**Finding a target minimum direct gap among crystals that contain selenium**

Target: a minimum direct gap of 0.4 eV, tolerance 0.1 eV, among 10 crystals that contain selenium. The calculations use HSE06 in PySCF and treat one candidate at a time. The crystal structures come from an earlier relaxation with PBEsol. The mean atomic mass of each candidate, known beforehand, appears below.

```
candidate         structure  mean atomic mass (u)
LaAlSe3               I-4m2                  80.6
Cd4Se3S               P-4m2                  89.8
LiInSe2                P3m1                  69.9
SrHfSe3    cubic perovskite                 100.6
TaCu3Se3S               R3m                  80.1
TiPbSeO2               P4mm                  73.2
HgCdSe2               P-4m2                 117.7
CdHgSeS                 R3m                 106.0
Cd2TeSe               P-4m2                 107.8
Cd4SeS3                P3m1                  78.1
```

In crystals that contain selenium, a higher mean atomic mass usually comes with a smaller minimum direct gap, according to earlier results. The search relies on this.

For Cd2TeSe, the first candidate, the calculation gives 1.1 eV. Since the value is too high, we choose HgCdSe2, whose mean atomic mass is higher at 117.7 u. Its result is 0.3 eV. The result matches the target of 0.4 eV within the tolerance. This is the crystal the search looks for.